Screening crystals that contain tantalum for a target Young's modulus

The aim is to find, among 13 crystals that contain tantalum, a crystal whose Young's modulus is 204.2 GPa, to within 10.0 GPa. Candidates are calculated one after the other using PET-OMAD-S in UPET 0.3.1.

For each candidate, the formation energy is known from earlier calculations:

| candidate | structure | formation energy (eV/atom) |
|---|---|---|
| TaAsP | P2/c | -0.63 |
| Ta2VB6 | R-3m | -0.73 |
| ScTi6Ta | P-6m2 | 0.06 |
| TaC | WC type | -0.25 |
| TaVWP3 | Cm | -0.82 |
| Zr2TaNbN4 | Cm | -1.64 |
| Ta2VSi6 | C222 | -0.57 |
| Ta2CuRu | P4mm | -0.11 |
| HfTaCN | P4/mmm | -1.28 |
| TiTa2VC4 | C2/m | -0.73 |
| Ta2WCN2 | Pm | -0.72 |
| ScTaC2 | Imma | -0.74 |
| Ta2Nb | CdI2 type | -0.01 |

Among crystals that contain tantalum, a higher formation energy has mostly gone with a lower Young's modulus in earlier results. That is a useful guide for picking the next candidate.

1. A first calculation for TaC yields a Young's modulus of 333.2 GPa.
2. That is above the target. Next comes ScTi6Ta, with a higher formation energy of 0.06 eV/atom, and it gives 97.6 GPa.
3. A straight line through the last two results puts the target at a formation energy of about -0.08 eV/atom. Of the candidates left, Ta2CuRu comes nearest, at -0.11 eV/atom, and gives 199.2 GPa.

That matches 204.2 GPa within the tolerance, so this crystal is the one sought, found after three runs.